Among 11 crystals of space group P6/mmm, find one with a mean nearest-neighbour distance of 2.7178 Å (tolerance 0.0200 Å). Calculations: PBEsol in VASP, one candidate per run.

Known mean atomic mass of each candidate:

```
candidate	mean atomic mass (u)
La2Al3Ga3Pt4	112.35
Lu2O3	79.59
YH2Cl	31.59
LaRe3Si2	125.62
CaPt5	169.25
CaHfAu10	182.36
LiHgC12	25.12
LaB2	53.51
LaIr5	183.34
LuOs3B2	127.88
MgCo6Si6	42.03
```

Earlier results for crystals of space group P6/mmm show that a higher mean atomic mass mostly goes with a larger mean nearest-neighbour distance, which guides the choice here. LaB2 goes first and gives a mean nearest-neighbour distance of 2.2174 Å. Too low. A higher mean atomic mass should help, so the next candidate is LuOs3B2, with a mean atomic mass of 127.88 u. It gives 2.3172 Å. As the value fell short of the target, LaIr5, whose mean atomic mass is higher at 183.34 u, was calculated next and gave 2.7101 Å. It matches 2.7178 Å, which ends the search after three runs.